The aim is to establish the biaxial strain in the (100) plane for which the volume per atom of Ge2TeS (Cm) lies within 0.020 Å³ of 21.874 Å³. To this end, runs at several settings were made with LDA in Quantum ESPRESSO. The available settings are restricted to -2.25, -1.5, -0.75 and 0 %, and no intermediate values can be computed.

The search begins at 0 %, where the value obtained is 22.184 Å³. At this stage the result is too high. It is known that stretching a crystal usually gives it more volume, and the search therefore moves to -1.5 %, where the value is 21.872 Å³. The result is thus close enough to the target, and the search is complete after two runs.